Of 9 crystals of two elements, one is sought whose maximum zone-centre phonon frequency without LO shift is 103.0 cm⁻¹, within 20.0 cm⁻¹. Runs use PBEsol in ABINIT, one candidate after another. Each candidate has a known volume per atom from earlier calculations. They are as follows.

```
candidate	volume per atom (Å³)
CdTe (zinc blende)	34.2
ZnO (zinc blende)	11.8
RuSi (CsCl type)	12.3
WO3 (ReO3 type)	13.7
GeO2 (P4_2/mnm)	9.4
HgTe (zinc blende)	34.8
In2Au (antifluorite)	23.3
ZnTe (zinc blende)	28.0
SiGe (zinc blende)	21.3
```

In earlier results for crystals of two elements, the maximum zone-centre phonon frequency without LO shift was mostly lower where the volume per atom was larger. This rule, limited to crystals of two elements, informs the selection.

The search starts with ZnTe, whose maximum zone-centre phonon frequency without LO shift comes out at 181.8 cm⁻¹. Too high. The next candidate should have a larger volume per atom, so CdTe (34.2 Å³) is tried. It gives 142.8 cm⁻¹. Above the target, so the search moves to a larger volume per atom. HgTe, with 34.8 Å³, gives 111.0 cm⁻¹. This is the crystal in question, and the search ends.